Out of 11 crystals that contain indium, which has a maximum zone-centre phonon frequency without LO shift of 186 cm⁻¹, within 20 cm⁻¹? I computed candidates one after another with PET-OMAD-S in UPET. Each candidate's volume per atom, from earlier calculations:

| candidate | volume per atom (Å³) |
|---|---|
| Ga3In2Sb2As3 (Imm2) | 27.2 |
| InAg (P-3m1) | 20.4 |
| ScIn5N6 (Cm) | 15.3 |
| YSc2In3N6 (P3m1) | 12.4 |
| InPd2Bi (Pmn2_1) | 19.4 |
| AlGa2In3As6 (P31m) | 25.5 |
| Al3In3Sb5P (Pm) | 29.9 |
| InSb (zinc blende) | 34.6 |
| In2BP3 (I-4m2) | 20.0 |
| Ti3InGe (Pm-3m) | 20.4 |
| InH2Cl (P6/mmm) | 14.9 |

Earlier results for crystals that contain indium show that a larger volume per atom mostly goes with a lower maximum zone-centre phonon frequency without LO shift, which guides the choice here.

I started with Ti3InGe. Its maximum zone-centre phonon frequency without LO shift comes out as 477 cm⁻¹. Since the value is too high, the next candidate is Al3In3Sb5P, whose volume per atom is larger (29.9 Å³). Result: 385 cm⁻¹. Too high. A larger volume per atom should help, so InSb (34.6 Å³) comes next and yields 175 cm⁻¹. So the answer is InSb, with 175 cm⁻¹ for a target of 186 cm⁻¹, found in three runs.